**A target minimum direct gap among crystals that contain silicon**

Among 14 crystals that contain silicon, we look for one with a minimum direct gap of 3.45 eV ± 0.20 eV. Candidates are calculated one by one with HSE06@PBE in GPAW 26.7.0. The crystal structures had been relaxed with r2SCAN before these calculations. The following table gives the mean atomic mass, already known, for each candidate.

\begin{tabular}{lrr}
\hline
candidate & structure & mean atomic mass (u) \\
\hline
MgSiGeSnN4 & Cm & 37 \\
Si3Sn & Cmcm & 51 \\
Si3Ge & Pmma & 39 \\
SiGe & Imm2 & 50 \\
HfSiSn2O8 & Immm & 48 \\
Si5Ge7 & R3 & 54 \\
SiGeSnO6 & P2 & 35 \\
Zr3SiO8 & Immm & 36 \\
SnSiO4 & R-3m & 35 \\
Lu2Si2O7 & C2/m & 47 \\
SiGe2SnO8 & Cmmm & 35 \\
Zn2SiH2O5 & Imm2 & 24 \\
Si3GeO8 & P-4m2 & 24 \\
Si7Ge4Sn & Cm & 50 \\
\hline
\end{tabular}

The choice follows a trend from earlier results for crystals that contain silicon: where the mean atomic mass is higher, the minimum direct gap is mostly smaller. For MgSiGeSnN4, the first candidate, the calculated minimum direct gap is 2.47 eV. To raise the value, the next choice has a lower mean atomic mass: SiGeSnO6, with 35 u, giving 4.81 eV. A straight line through the last two results puts the target at a mean atomic mass of about 36 u. Of the remaining candidates, Zr3SiO8 comes nearest (36 u) and gives 4.42 eV. No untried candidate has a mean atomic mass between 36 u and 37 u, which is where the results and the search rule place the wanted crystal. The search therefore stops here. Of all results, the one for Zr3SiO8 came closest, with 4.42 eV.